**Searching crystals of space group Pa-3 for a target lattice parameter a**

Using PBE+D3(BJ) in the unnamed plane-wave code, we look through 10 crystals of space group Pa-3 one by one for a lattice parameter a of 6.295 Å, within 0.050 Å. We already have the mean atomic mass for all the candidates. It is given in the table below.

```
candidate,mean atomic mass (u)
ZrS2,52
ZrTe2,115
FeSe2,71
VS2,38
HfS2,81
TaSe2,113
LaTe2,131
HfSe2,112
PtSe2,118
RuSe2,86
```

Earlier results for crystals of space group Pa-3 show that those with a higher mean atomic mass mostly have a larger lattice parameter a, which guides the choice.

A first calculation, for LaTe2, yields a lattice parameter a of 7.691 Å.

Too high, then, so we look for a lower mean atomic mass and pick ZrS2 (52 u). The result is 6.283 Å.

That makes this the crystal we were after, and the search is complete.